**ZrPtS4 (P3m1): the strain along [0001] under uniaxial stress required for a given band gap**

For ZrPtS4 (P3m1), the strain along [0001] under uniaxial stress was sought at which the band gap equals 1.19 eV, within 0.01 eV. The answer was obtained from G0W0@LDA calculations in ABINIT 10.8.3. Structural relaxation had been carried out beforehand with PBE+D3(BJ). The answer has to be looked for among -0.8, 0, +0.8 and +1.6 %, since runs are possible at these settings only.

The search was started at 0 %, where 1.15 eV was obtained. Too low a value was obtained, and one run does not show which way to go. A second run at +0.8 % gave 1.19 eV. This lies within the tolerance, and the search was stopped after two runs.